The task is to tune the pressure for GeSe (rock salt) until its volume per atom is 21.4 Å³, give or take 0.1 Å³. Each run is an r2SCAN calculation in GPAW. Only 0, 1, 2 and 3 GPa can be used as settings.

The search begins at 0 GPa, where the value is 22.0 Å³.

The value so far is too high. Since pressure lowers the volume per atom, the next setting is 2 GPa. It gives 21.4 Å³.

This meets the target of 21.4 Å³. The search took two runs.